## Candidates for a given minimum direct gap among crystals that contain sulfur

Among 13 crystals that contain sulfur, a crystal with a minimum direct gap of 3.108 eV, within 0.050 eV, is sought. Candidates are calculated one after the other with PBE+D3(BJ) in Quantum ESPRESSO. All calculations were performed on structures previously relaxed with PBE. The following table gives the mean atomic mass, already known, for each candidate.

| candidate | structure | mean atomic mass (u) |
|---|---|---|
| Zn4Cd4SeS7 | P3m1 | 63 |
| BeCdSeS | P3m1 | 58 |
| CdZnS2 | R3m | 60 |
| GaInAg2S4 | I-4 | 66 |
| Mg2SO | P4/mmm | 24 |
| NaS | P-62m | 28 |
| Zn2SeS | P6_3mc | 60 |
| Zn2CdS3 | P3m1 | 57 |
| Zn5Se2S3 | R3m | 58 |
| MgCd2Te2S | Imm2 | 89 |
| ZnS | wurtzite | 49 |
| NaInGeS4 | P6_3 | 48 |
| Zn4TeS3 | Cm | 61 |

For crystals that contain sulfur, it is known from earlier results that a higher mean atomic mass mostly goes with a smaller minimum direct gap. Candidates are chosen with this in mind.

A first calculation was made for NaS, giving 1.681 eV.

The value is too low. The search moves to a lower mean atomic mass. For Mg2SO, with 24 u, the result is 3.075 eV.

Since this crystal meets the target, it is taken as the result of the search, which required two runs.